**How the strain along [11-20] under uniaxial stress changes the band gap of InSe (P-6m2)**

Which strain along [11-20] under uniaxial stress gives InSe (P-6m2) a band gap of 0.76 eV? We accept any result within 0.01 eV. To find out, we run r2SCAN+D3(BJ) calculations in the unnamed plane-wave code. Only the following settings can be chosen for a run: 0, +0.5, +1 and +1.5 %.

First we try 0 %. We obtain 0.83 eV.
The first run sat at one end of the range of settings, and its result came out too high. That leaves settings on one side only. The next run, at +1 %, gives 0.76 eV.
This is within the tolerance. So the search stops here.